Which of 10 crystals that contain titanium has a basal-plane phonon-limited resistivity at 300 K of 21.5 μΩ cm, within 0.6 μΩ cm, is examined here with r2SCAN in the unnamed plane-wave code, the basal-plane phonon-limited resistivity at 300 K being calculated for one candidate at a time.

As a starting point, the Fermi velocity of each candidate, as determined in earlier calculations, is shown below.

| candidate | structure | mean Fermi velocity (×10⁵ m/s) |
|---|---|---|
| Ti2GaMo | P4/mmm | 3.9 |
| TiAl2Rh | P4/mmm | 4.0 |
| HfTiCO | P4/mmm | 6.4 |
| TiGa | P4/mmm | 4.7 |
| TiNbCN | R3m | 6.5 |
| TiGa2Ag | P-6m2 | 3.9 |
| TiAl | P-3m1 | 4.0 |
| TiWGe2 | P4mm | 5.2 |
| Ti2C | R-3m | 3.0 |
| ZrTiCN | R3m | 6.8 |

Earlier results indicate that, within crystals that contain titanium, the basal-plane phonon-limited resistivity at 300 K mostly falls as the Fermi velocity rises: those with a higher Fermi velocity have a lower basal-plane phonon-limited resistivity at 300 K. The search was directed on this basis. The first candidate is TiAl2Rh, for which a basal-plane phonon-limited resistivity at 300 K of 20.2 μΩ cm is obtained. The result lies below the target. Accordingly, Ti2GaMo, whose Fermi velocity of 3.9 ×10⁵ m/s is lower, is calculated next and gives 21.6 μΩ cm. This crystal is therefore the one that was sought, and the search was concluded after two runs.